A search among crystals of four elements for a chosen effective electron mass

Goal: an effective electron mass of 0.66 mₑ, to within 0.02 mₑ. The candidates are 10 crystals of four elements. LAK calculations in VASP 6.6.1 are run for one at a time. Structure relaxation was done separately, with r2SCAN+D3(BJ).

Earlier calculations give the band gap of each candidate. The table lists them.

```
candidate           band gap (eV)
InSbTe2Se (R3m)             0.485
ScSbTe2Se (R3m)             1.153
Al4TeSeS2 (P3m1)            1.020
ZrHfSnSe6 (P3m1)            0.889
MgCd2SnO4 (Amm2)            0.891
BiSbTe2Se (R3m)             0.482
ZrHfSnS6 (P3m1)             1.466
WMoSeS3 (P3m1)              1.042
Pt2Sn2SeS7 (Cm)             1.398
Mo2TeSe2S (P2_1/m)          1.009
```

We can use a trend here. Earlier results for crystals of four elements show that the effective electron mass is mostly larger where the band gap is larger. This points to the next candidate.

The first candidate is ScSbTe2Se. Its effective electron mass comes out at 0.36 mₑ.

Below target, so the search turns to a larger band gap. ZrHfSnS6 has 1.466 eV and gives 0.66 mₑ.

The result matches 0.66 mₑ within the tolerance. The search among the crystals stops here.